The goal is a crystal with a minimum direct gap of 1.037 eV, within 0.100 eV, from a pool of 14 crystals that contain magnesium. Calculations with PBE+D3(BJ), run in GPAW, check the candidates one by one. The structures themselves come from an earlier relaxation with PBEsol.

The mean atomic mass of every candidate is already known and listed below.

| candidate | structure | mean atomic mass (u) |
|---|---|---|
| Mg2ZnO3 | Pmmm | 27 |
| Mg2GeH2O5 | Imm2 | 20 |
| MgAl2O4 | Imma | 20 |
| Mg2SnH2O5 | Imm2 | 25 |
| Mg4ZnSnO6 | P2/m | 31 |
| MgCd2HgSe4 | Cm | 96 |
| MgZn3O4 | I-42m | 36 |
| Mg3CdTe4 | Cm | 87 |
| MgGeO3 | R-3c | 29 |
| MgZn2CdS4 | P3m1 | 49 |
| MgZn2Te3 | P3m1 | 90 |
| MgZn6HgS8 | P3m1 | 55 |
| MgAlGa3CdSe8 | R3m | 72 |
| MgZnAl3GaO8 | R3m | 26 |

Earlier results for crystals that contain magnesium show that those with a higher mean atomic mass mostly have a smaller minimum direct gap. This guides the choice of the next candidate.

First up is MgZn3O4, which gives 1.370 eV. That is too high, so the next candidate should have a higher mean atomic mass: MgZn6HgS8, at 55 u. It gives 1.157 eV. A linear estimate from the last two results points to a mean atomic mass near 66 u. The closest remaining candidate is MgAlGa3CdSe8, with 72 u, and its result is 0.746 eV. The search ends without a match. Going by the results so far and the rule that steered the search, the crystal sought should have a mean atomic mass between 55 u and 72 u, yet none of the untried candidates falls in that range. The closest result came from MgZn6HgS8, at 1.157 eV.